This entry searches 12 crystals that contain manganese for one with a volume per atom of 13.5 Å³, within 0.4 Å³. Each candidate is calculated in turn with PBEsol in VASP.

The table below gives the known mean atomic mass for each candidate.

<table>
<tr><th>candidate</th><th>structure</th><th>mean atomic mass (u)</th></tr>
<tr><td>MnZn</td><td>CsCl type</td><td>60.2</td></tr>
<tr><td>MnO</td><td>wurtzite</td><td>35.5</td></tr>
<tr><td>MnSi</td><td>zinc blende</td><td>41.5</td></tr>
<tr><td>MnSn3</td><td>Cu3Au type</td><td>102.8</td></tr>
<tr><td>Mn3Cu</td><td>Cu3Au type</td><td>57.1</td></tr>
<tr><td>MnRh</td><td>CsCl type</td><td>78.9</td></tr>
<tr><td>MnS</td><td>rock salt</td><td>43.5</td></tr>
<tr><td>MnBe3</td><td>Cu3Au type</td><td>20.5</td></tr>
<tr><td>Mn3Sn2Cl</td><td>P6/mmm</td><td>72.9</td></tr>
<tr><td>MnSi</td><td>P2_13</td><td>41.5</td></tr>
<tr><td>MnO</td><td>rock salt</td><td>35.5</td></tr>
<tr><td>MnPt2</td><td>CdI2 type</td><td>148.4</td></tr>
</table>

The choice here is guided by earlier results for crystals that contain manganese, where a higher mean atomic mass has mostly come with a larger volume per atom. Starting with MnS, the calculation gives 15.1 Å³. That is too high, so the next candidate has a lower mean atomic mass: MnO (wurtzite), with 35.5 u. It gives 13.4 Å³. That matches 13.5 Å³ within the tolerance, so this crystal is the one sought, found after two runs.